Searching films that contain yttrium for a target ionisation energy

Which of 12 films that contain yttrium has an ionisation energy of 3.854 eV, to within 0.200 eV? We calculate the ionisation energy one candidate at a time with PBEsol in Quantum ESPRESSO. Earlier calculations give the band gap for every candidate, as listed here.

| candidate | crystal structure | film | band gap (eV) |
|---|---|---|---|
| Y2HfGeO7(010) | Cm | 9.3 Å | 3.693 |
| LiYSi(10-10) | P-62m | 6.0 Å | 0.304 |
| LiYO2(010) | P2_1/c | 12.2 Å | 3.030 |
| YNbO4(010) | C2/c | 10.9 Å | 3.410 |
| Y2O3(11-20) | P-3m1 | 5.5 Å | 2.197 |
| YF3(10-10) | P-3m1 | 13.6 Å | 7.214 |
| YVPb2O6(010) | Amm2 | 9.3 Å | 2.365 |
| YZnPO(11-20) | R-3m | 7.7 Å | 1.415 |
| YOF(100) | P4/nmm | 3.8 Å | 4.269 |
| YScN2(11-20) | – | 8 Å, Sc at the surface | 1.222 |
| YTlBr4(010) | Cmmm | 5.2 Å | 3.248 |
| YMnO3(100) | Pnma | 5.6 Å | 0.976 |

For films that contain yttrium, earlier results suggest that the band gap and the ionisation energy tend to rise together. That helps in choosing which candidate to try.

We start with LiYO2(010), which gives 4.574 eV.

This is too high, so we go to a crystal with a smaller band gap: Y2O3(11-20), whose band gap is 2.197 eV. It gives 3.847 eV.

Y2O3(11-20) gives 3.847 eV, which meets the target. We needed two runs.